## Mg2Zn2SeS3 (P3m1): setting the volume per atom by changing the biaxial strain in the (0001) plane

For Mg2Zn2SeS3 (P3m1), the biaxial strain in the (0001) plane is changed until the volume per atom is 21.827 Å³, within 0.040 Å³. All runs are done with SevenNet-l3i5+D3(BJ) in SevenNet 0.13.0. Only the values -1.6, -0.8, 0, +0.8 and +1.6 % can be sampled in the calculations.

At 0 %, the first run gives 21.737 Å³. The value is too low at this point. We moved to +1.6 %, since stretching a crystal usually gives it more volume. The new value is 22.124 Å³.

Since the target falls between the values at 0 % and +1.6 %, the next run is at +0.8 %. It gives 21.934 Å³. None of the available settings fits. The target of 21.827 Å³ lies between the results of the neighbouring settings 0 % and +0.8 %. Neither is close enough. The best is 0 %, which gives 21.737 Å³. By a straight line, the target would be reached at about +0.37 %.